Screening crystals of four elements for a target band gap

Which of 10 crystals of four elements has a band gap of 1.536 eV, within 0.100 eV? The band gap is calculated with WC in Quantum ESPRESSO, one candidate at a time. Structures were relaxed beforehand with PBEsol. Already available for all candidates is the mean atomic mass:

```
candidate    structure  mean atomic mass (u)
CdPb4SeS4           Cm                   115
ScGa2InO6           R3                    40
LuGa2InO6           R3                    53
Al6Co2Cu3Rh       Cmmm                    48
AlGa3In2N6        P31m                    46
Zn3Hg2SeS4         R3m                    80
GaInBi2O6        P-6m2                    70
Ba2SrTi3O9          Cm                    43
LaYAl2O6           R32                    38
Li6Sb2Se3S3         P1                    44
```

Earlier results for crystals of four elements show that those with a higher mean atomic mass mostly have a smaller band gap. This guides the choice here.

The first candidate is ScGa2InO6. Its band gap comes out at 2.752 eV. Above the target. A higher mean atomic mass is tried with GaInBi2O6 (70 u), which gives 1.271 eV. That is too low, so a crystal with a lower mean atomic mass is next: LuGa2InO6, at 53 u. It gives 2.501 eV. Outcome: no match. The results and the search rule set a window for mean atomic mass from 53 u to 70 u. No untried candidate lies in the window. The closest result was 1.271 eV, for GaInBi2O6.